The question here concerns AlIn2N3 (Cmc2_1): for what share of N replaced by As is its lattice parameter a equal to 4.25 Å, within 0.04 Å? I address it with PBE, as implemented in VASP 6.6.1. The available data are limited to the settings 0, 33.3, 50, 83.3 and 100 %.

The run at 33.3 %, with which I began, gives 3.49 Å.

The result falls short of the target. To learn which way to proceed, I ran a second calculation at 50 %, with the result 3.90 Å.

The direction was right, the distance too small. Going on to 100 %, I find 4.25 Å.

This lies within the tolerance of the target, so I end the search here, after three runs.